At which strain along [110] under uniaxial stress does the mean nearest-neighbour distance of BaTiO3 (cubic perovskite) hit 2.183 Å, within 0.002 Å? We find out by running PBE calculations in CP2K. We can run the calculations at -2.4, -1.6, -0.8 and 0 % and at no other settings.

Our first run is at 0 %. It comes out at 2.188 Å. So far the result is too high. We know that stretching a crystal usually moves its atoms apart, so that points to -0.8 % as the next setting. It gives 2.180 Å. Bottom line: no available setting meets the tolerance. The results for neighbours -0.8 % and 0 % sit on either side of 2.183 Å. The nearer one is -0.8 %, at 2.180 Å, and a straight-line fit between the two reaches the target at about -0.50 %.